# Locating the pressure at which Sr2TiSnO6 (Fm-3m) attains a given lattice parameter a

We sought the pressure at which the lattice parameter a of Sr2TiSnO6 (Fm-3m) reaches 7.88 Å to within 0.01 Å, using PBEsol calculations in ABINIT 10.8.3. Runs are available at 0, 5, 10 and 15 GPa and at no other settings.

The first run was performed at 0 GPa and gave 7.95 Å. The next setting, 10 GPa, was selected on physical grounds: the value so far was too high, and pressure usually shortens the lattice parameters. This run gave 7.81 Å.

From a linear estimate through the last two runs, the target should be reached at roughly 5.0 GPa. At 5 GPa, the closest accessible setting, the value was 7.88 Å. With this value inside the tolerance, the search was concluded.